## Screening antimony-doped crystals by substitution energy

Among 10 antimony-doped crystals, one with a substitution energy of 1.97 eV within 0.09 eV is the goal. We compute the substitution energy candidate by candidate with MACE-MPA-0 in MACE. For each candidate, earlier calculations already provide the change in volume per atom. The following table summarises these values.

```
candidate    crystal structure                                                             defect  change in volume (%)
Si9Sn                      R3m                                         Sb-doped, cell of 40 atoms                 −0.19
ZnGa2Se4                   I-4  Sb-doped, +3% biaxial strain in the (001) plane, cell of 35 atoms                  1.46
Si3GeSn2N8                  Pm                                         Sb-doped, cell of 28 atoms                  4.33
CdHg3Te2Se2               Cmm2                                         Sb-doped, cell of 32 atoms                 −0.22
Si14GeSn                 P-42m                                         Sb-doped, cell of 32 atoms                  1.60
Cd6Se5S                     R3                                         Sb-doped, cell of 24 atoms                  2.14
ZrSnSe2S2                   Cc                                         Sb-doped, cell of 24 atoms                  0.82
MgZn6Te2Se5                R3m                                         Sb-doped, cell of 42 atoms                  0.36
Ca4Te3Se                 Pm-3m                                         Sb-doped, cell of 32 atoms                  1.84
Nb3Pb                    Pm-3n                                         Sb-doped, cell of 32 atoms                 −0.33
```

The search draws on a trend among antimony-doped crystals: in earlier results, those with a larger change in volume per atom mostly show a higher substitution energy. The search starts with Sb-doped Si3GeSn2N8, whose substitution energy comes out at 3.99 eV. The value lies above the target, and Sb-doped Cd6Se5S, with a smaller change in volume per atom of 2.14 %, comes next. The calculation yields 1.93 eV. This matches the target of 1.97 eV, and the search stops after two runs.